Target for this search: a maximum zone-centre phonon frequency without LO shift of 383 cm⁻¹ for Al3InAs4 (P-43m), within 2 cm⁻¹, set by choosing the pressure. The runs are done with r2SCAN in the unnamed code. For now, the runs are limited to the settings 0, 1.5, 3 and 6 GPa.

At 0 GPa, the first result is 368 cm⁻¹.

Too low at the extreme setting means the remaining settings are all on one side. The next run uses 1.5 GPa and returns 376 cm⁻¹.

Next, 3 GPa is chosen as the setting nearest to 2.8 GPa, where a straight line through the last two runs meets the target. It gives 384 cm⁻¹.

The search is complete after three runs, since the value meets the tolerance.